A target band gap among crystals of four elements

Task: among 14 crystals of four elements, find one whose band gap is 3.12 eV, within 0.20 eV. Candidates are computed one after another. We use LDA in CP2K 2026.2.

The mean nearest-neighbour distance of every candidate is known from earlier calculations. It is shown below.

```
candidate    structure  mean nearest-neighbour distance (Å)
MgCdHgTe3         P3m1                                 2.79
In7SbAs5P          R3m                                 2.61
LaYAl2O6           R32                                 1.97
BiSbP2O8            Pm                                 1.64
Al3GaAs3P         Pmm2                                 2.39
Bi5AsTe3Se3       P3m1                                 2.94
Mn2GaCo4Si      P4/mmm                                 2.39
LaYGa2O6           R32                                 2.02
AlGaB2N4          Amm2                                 1.68
ZrTiSe2S2        P-3m1                                 2.52
Cd2Hg3Se2S3        R3m                                 2.54
SnAs2Te2Se2        R3m                                 2.78
Ga5SbAs2P2        Imm2                                 2.42
KBi4IO6         P6/mmm                                 2.34
```

For crystals of four elements, mean nearest-neighbour distances and band gaps mostly move in opposite directions in earlier results. So a larger mean nearest-neighbour distance points to a smaller band gap. The choice follows this rule.

The first candidate is Mn2GaCo4Si. Its band gap comes out as 0.00 eV. Too low. The next candidate needs a smaller mean nearest-neighbour distance. We take BiSbP2O8, at 1.64 Å. The result is 3.45 eV. A straight line through the last two results puts the target at a mean nearest-neighbour distance of about 1.71 Å. Among those left, AlGaB2N4 comes nearest, at 1.68 Å. It gives 3.06 eV. This matches the target of 3.12 eV. The crystal sought is found after three runs.